This section looks at the lattice parameter a of ZrGeO4 (Cmmm). We look for the pressure where it equals 6.556 Å, within 0.003 Å. All runs use PBEsol in CP2K. Only the following settings are possible for the runs: 0, 1.5, 3, 4.5 and 6 GPa.

At 3 GPa, the first run gives 6.539 Å. It is known that pressure usually shortens the lattice parameters. The current value is too low, so the next setting was 1.5 GPa. This run gave 6.556 Å. That is close enough to the target of 6.556 Å. The search stops here.